Our goal here: a volume per atom of 10.066 Å³ for NbW3CN3 (Cm), within 0.040 Å³, by choosing the right biaxial strain in the (001) plane. All runs are done with PBE in Quantum ESPRESSO 7.5. The available settings are -3, -1.5, 0, +1.5 and +3 %. Nothing in between can be computed.

Starting at 0 %, we obtain 10.512 Å³.

A value that is too high has to be corrected, and because stretching a crystal usually gives it more volume, the correction means going to -1.5 %. That run gives 10.293 Å³.

Fitting a straight line to the last two points gives about -3.1 %. The closest setting we can use is -3 %, with a result of 10.080 Å³.

The run at -3 % gives 10.080 Å³, which is within tolerance. The search took three runs.